The aim is to find the biaxial strain in the (100) plane at which Si3Ge (Fmm2) has a density of 2.88 g/cm³, within 0.01 g/cm³. The density is calculated with Tersoff in LAMMPS. The available settings are restricted to -2, -1, 0, +1 and +2 %.

The search starts at -1 %, which gives 3.01 g/cm³. 0 % is chosen next because the value so far is too high and stretching a crystal usually lowers its density. It gives 2.97 g/cm³.

Fitting a straight line to the last two results puts the target near +2.3 %. The run is made at +2 %, the nearest available setting, and gives 2.88 g/cm³. This is within the tolerance of the target, and the search stops after three runs.